**Determination of the share of Mg replaced by Sb at which SrMg2N2 (P-3m1) attains a specified lattice parameter c**

At which share of Mg replaced by Sb does the lattice parameter c of SrMg2N2 (P-3m1) come to 7.542 Å, to within 0.060 Å? This is answered here by PET-OMat-S calculations using UPET 0.3.1. No settings other than 0, 5.56, 12.5 and 25 % are available for runs.

Starting at 0 %, the calculation yields 6.398 Å. At the outermost setting used in the first run, the value came out too low, which leaves only the settings on one side. Of these, 5.56 % is taken next and gives 6.446 Å. The change was in the right direction but too small. A run further on, at 12.5 %, gives 7.019 Å. The result moved toward the target without reaching it. Continuing to 25 % gives 7.501 Å. The target of 7.542 Å is thus reached within the tolerance, and the search ends here.

All runs are summarised in the following table, in chronological order.

| share replaced (%) | c (Å) |
|---|---|
| 0 | 6.398 |
| 5.56 | 6.446 |
| 12.5 | 7.019 |
| 25 | 7.501 |